For WMoTe2Se2 (P3m1), we look for the strain along [11-20] under uniaxial stress at which the minimum direct gap comes to 1.127 eV, allowing a deviation of 0.005 eV. Each run uses rev-vdW-DF2 in Quantum ESPRESSO. Calculations are available only at the following settings: -1.5, -0.75, 0, +0.75 and +1.5 %.

Starting at -0.75 %, the calculation yields 1.153 eV. Because the result is too high and one run gives no direction, we add a run at +0.75 %, which yields 1.099 eV. The linear estimate from the last two runs is about -0.03 %. Taking the nearest setting, 0 %, we find 1.125 eV. Here the result meets the target within the tolerance, and the search is complete after three runs.